### Volume per atom of CoNi3 (I4/mmm) as a function of strain along [001] under uniaxial stress

Calculations with PBEsol in VASP are used to find a suitable strain along [001] under uniaxial stress for CoNi3 (I4/mmm). The target is a volume per atom of 10.461 Å³. The tolerance is 0.005 Å³. Only the settings 0, +1, +2 and +3 % are available for runs.

The starting setting is 0 %. The calculated value there is 10.363 Å³. The current value is too low. It is known that stretching a crystal usually gives it more volume. The search therefore moves to +2 %, which gives 10.428 Å³.

A linear estimate from the last two runs puts the target near +3.0 %. The closest setting that can be used is +3 %. It gives 10.464 Å³. The result matches the target of 10.461 Å³ within the tolerance. No further runs are needed.

The table below lists all runs described above, in the order in which they were made.

```
strain (%)  volume per atom (Å³)
0                         10.363
2                         10.428
3                         10.464
```